Which of 11 films that contain germanium has an ionisation energy of 4.99 eV, within 0.04 eV? The ionisation energy is calculated with optB86b-vdW in VASP 6.6.1, one candidate at a time. The crystal structures had been relaxed with PBEsol before these calculations. The band gap of each candidate is known from earlier calculations. The values are listed below.

```
candidate       crystal structure                     film  band gap (eV)
Si2Ge3Sn(100)               I-4m2          4.0 Å, H-capped           1.41
Ge2TeS(11-20)                 R3m                    4.0 Å           0.91
Ge2SiN4(010)               P2_1/m                    7.6 Å           0.93
SiGeSn(11-20)                P3m1          8.3 Å, H-capped           1.01
SnGeSiC(11-20)                R3m                    3.7 Å           0.84
SiGeSn2(11-20)                R3m          4.3 Å, H-capped           1.74
GeSe2(110)                  I-42d                    6.1 Å           1.42
GeTe(11-20)                   R3m                   22.9 Å           0.44
SiGe3(010)                   Imm2          6.5 Å, H-capped           0.81
Mg3Ge2O5(001)                   –  10 Å, Ge at the surface           1.81
GeSnTe2(010)                   Cm                    8.6 Å           0.45
```

The choice follows a trend seen in earlier results for films that contain germanium. Those with a larger band gap mostly have a higher ionisation energy.

The search begins with SiGe3(010), which gives an ionisation energy of 4.67 eV.

The value falls short of the target. A larger band gap is called for. Ge2SiN4(010) has 0.93 eV and gives 6.08 eV.

A linear estimate from the last two results points to a band gap near 0.84 eV. The closest remaining candidate is SnGeSiC(11-20) (0.84 eV). Its result is 5.02 eV.

This meets the target of 4.99 eV, so the search ends here.